### Worked example: which of the crystals of three elements has the wanted electronic permittivity

Exercise: search 15 crystals of three elements for an electronic permittivity of 5.7. The tolerance is 0.1. We calculate one candidate at a time with r2SCAN in the unnamed code.

For each candidate, the band gap is known from earlier work. We list them here.

| candidate | structure | band gap (eV) |
|---|---|---|
| HfGeO4 | I4_1/amd | 5.06 |
| NaLi3H4 | Pm-3m | 4.10 |
| ThSn2O6 | P-31m | 3.99 |
| AgBF4 | Cmcm | 3.67 |
| CaMgSe2 | C2/m | 2.68 |
| Li4Cl3F | Pm-3m | 6.63 |
| SnPbO3 | R3m | 1.96 |
| BaCu2O2 | I4_1/amd | 1.58 |
| SrHfO3 | R-3c | 4.72 |
| Ba2ZrO4 | I4/mmm | 3.62 |
| Ag3IBr2 | P-3m1 | 1.22 |
| Ba2HfS4 | I4/mmm | 1.18 |
| MgGeO3 | Cmcm | 3.68 |
| Lu2Si2O7 | P2_1/m | 5.70 |
| Y2Si2O7 | C2/m | 5.46 |

Earlier results give us a guide for crystals of three elements. In them, the band gap and the electronic permittivity mostly move in opposite directions. So a larger band gap points to a lower electronic permittivity. We start with SrHfO3. The calculation gives 4.1. We are below the target. We therefore move to a smaller band gap. The candidate CaMgSe2 has 2.68 eV and gives 4.4. The result falls short of the target. The next candidate should have a smaller band gap. We take Ag3IBr2, whose band gap is 1.22 eV, and obtain 5.7. This is within the tolerance. So this crystal is the one we were looking for.